# Finding the biaxial strain in the (0001) plane that gives AlFe3N4 (R3m) a chosen density

For AlFe3N4 (R3m), the density depends on the biaxial strain in the (0001) plane. We look for the setting that gives 5.501 g/cm³, within 0.009 g/cm³, using PBEsol in VASP. The choice is restricted. Runs are possible at -1.2, 0, +1.2 and +2.4 %, and not at values in between.

The first run, at 0 %, gives 5.457 g/cm³. Here the result is too low. Since stretching a crystal usually lowers its density, we can tell where to look rather than guess. The next run uses −1.2 %, and it yields 5.506 g/cm³. That value is near enough to the target, so we stop after two runs. An interpolation between the runs puts the exact value of 5.501 g/cm³ at about −1.08 %.